# Determination of the strain along [11-20] under uniaxial stress that sets the band gap of ScAlGa2O6 (R3)

For ScAlGa2O6 (R3), the strain along [11-20] under uniaxial stress is varied until the band gap equals 3.797 eV within 0.005 eV. Each run uses PBE in VASP 6.6.1. The settings at which a run can be performed are -1, -0.5, 0, +0.5 and +1 %, and no intermediate values are available.

Run 1 is made at 0 %. Result: 3.825 eV.

Since the value is too high and its dependence on the setting is not yet known, a second run is made at +0.5 %. It gives 3.794 eV.

This is within the tolerance of the target, and the search stops after two runs.

Interpolated between the calculated points, exactly 3.797 eV lies at about +0.452 %.